Here 11 crystals of space group P3m1 that contain nitrogen are screened for a mean nearest-neighbour distance of 2.16 Å, with a tolerance of 0.01 Å, by calculating one candidate after the other with LDA in SIESTA. The mean atomic mass, known beforehand for all candidates, is given in the table below.

| candidate | mean atomic mass (u) |
|---|---|
| ScInN2 | 47 |
| TaWCN | 98 |
| CdGeN2 | 53 |
| Sc2AlInN4 | 36 |
| ZrNb5CN5 | 53 |
| GaIn2SbN2 | 75 |
| Al3SbN2 | 38 |
| In3AsPN | 77 |
| Nb2MoCN2 | 54 |
| AlBSbN | 43 |
| ScAl5N6 | 22 |

For crystals of space group P3m1 that contain nitrogen, earlier results show that the mean nearest-neighbour distance is mostly larger where the mean atomic mass is higher, so the search follows that trend. The search begins with In3AsPN, for which the mean nearest-neighbour distance is 2.37 Å. The result is too high, so a crystal whose mean atomic mass is lower comes next. That is ScInN2 (47 u), which gives 2.10 Å. A straight line through the last two results puts the target at a mean atomic mass of about 54 u. Of the remaining candidates, Nb2MoCN2 comes closest at 54 u, and it gives 2.15 Å. Since this meets the target value 2.16 Å, the search is finished.